The task is to find the biaxial strain in the (001) plane at which the minimum direct gap of Ca2Mg2OF6 (Pmmn) reaches 6.334 eV, to within 0.010 eV. Calculations with HSE06@PBE in GPAW 26.7.0 are used to answer it. The crystal structures were relaxed beforehand with PBEsol. Only the settings -2, -1, 0, +1 and +2 % are available for calculation.

The first run, at −1 %, gives 6.545 eV.

Too high, and the direction is not yet known, so a second point was taken at 0 %, giving 6.478 eV.

A straight line through the last two runs reaches the target at about +2.1 %. The nearest available setting is +2 %, which gives 6.333 eV.

The value falls within tolerance, which concludes the search after three runs.